This workflow searches for the thickness of a film with (110) faces that brings the ionisation energy of BN (zinc blende) to 6.581 eV (tolerance 0.009 eV). Each run is a PBE calculation in Quantum ESPRESSO 7.5. Calculations can be carried out only at 5.1, 6.4, 7.7 and 9 Å, so any answer is restricted to these settings.

The first run, at 6.4 Å, gives 6.520 eV. The value is below the target. With only one point, the direction is not yet known, so the next run is at 7.7 Å, giving 6.575 eV. The result is close enough to 6.581 eV, and the search stops here after two runs.